**Searching crystals of space group C2 for a target minimum direct gap**

A minimum direct gap of 5.4 eV is wanted, within 0.2 eV. The candidates are 13 crystals of space group C2. Each is calculated in turn, with rSCAN in GPAW. Relaxation of the structures was done beforehand, with PBE.

For each candidate, the mean atomic mass is known in advance. The values are as follows.

| candidate | mean atomic mass (u) |
|---|---|
| SiGe2PbO8 | 42 |
| Si2GeO6 | 25 |
| Al2In2SbAs2P | 73 |
| GaInTeSe | 98 |
| Si3GeO8 | 24 |
| Ga2In2SbAs2P | 84 |
| Si2SnO6 | 30 |
| ZrSiGe2O8 | 33 |
| SiGe2SnO8 | 35 |
| GaTlTeSe | 120 |
| LiGaAs2O7 | 31 |
| Si3SnO8 | 28 |
| HfSiGe2O8 | 40 |

The choice is guided by earlier results for crystals of space group C2. In these, a higher mean atomic mass mostly went with a smaller minimum direct gap.

The search begins with Si2SnO6. It gives 4.0 eV. The value is too low. The next candidate, Si2GeO6, has a lower mean atomic mass (25 u). For it, 5.4 eV is obtained. This crystal is accordingly the one looked for, and no further crystals are examined.